The search covers 15 crystals that contain silver and seeks a band gap of 4.117 eV, within 0.100 eV. Each step is one TASK calculation in VASP 6.6.1. The crystal structures were relaxed beforehand with r2SCAN.

Each candidate's mean atomic mass, known in advance, is given below.

| candidate | mean atomic mass (u) |
|---|---|
| Ag3Pd (P6_3/mmc) | 107.51 |
| MgAg3 (P6_3/mmc) | 86.98 |
| TaNbAg2O6 (R3) | 58.56 |
| Mg2AlAgTe4 (I-42m) | 86.73 |
| Ag3Au (P6_3/mmc) | 130.15 |
| Ag3AsS4 (I-42m) | 65.85 |
| Ag2HgSnTe2S2 (Fmm2) | 106.80 |
| Ag2HgSnTe4 (Amm2) | 130.68 |
| Ag2HgSnS4 (Ama2) | 82.91 |
| Ag4SiGeS6 (P1) | 60.38 |
| CdAg2SnSe2S2 (Aem2) | 83.62 |
| Cu7Ag (P-6m2) | 69.09 |
| CdAg2SnSe2S2 (P1) | 83.62 |
| VAg8 (I4/mmm) | 101.54 |
| AgC2N3 (Cmcm) | 28.99 |

In earlier results for crystals that contain silver, mean atomic masses and band gaps mostly move in opposite directions. A higher mean atomic mass thus suggests a smaller band gap.

First candidate: MgAg3, with 0.000 eV. Too low, so next a crystal with a lower mean atomic mass: AgC2N3, at 28.99 u. It gives 4.119 eV. That is the crystal we were looking for, found after two runs.